## Band gap of BeF2 (P6_222) as a function of share of Be replaced by Zn

At which share of Be replaced by Zn does the band gap of BeF2 (P6_222) reach 7.11 eV, within 0.40 eV? Calculations with PBEsol in Quantum ESPRESSO answer this. The data set covers 0, 33.3, 66.7 and 100 % and no other settings.

The first run, at 66.7 %, gives 5.00 eV. The result is below the target. A second run at 33.3 % shows the direction. It gives 5.98 eV. The direction is right, but the step was too small. A run at 0 % gives 8.13 eV. No available setting works. 0 % gives a result on one side of 7.11 eV and 33.3 % on the other. They are neighbours. Both miss the tolerance. The nearest result is 8.13 eV, from 0 %. Interpolating between the two gives about 16 %.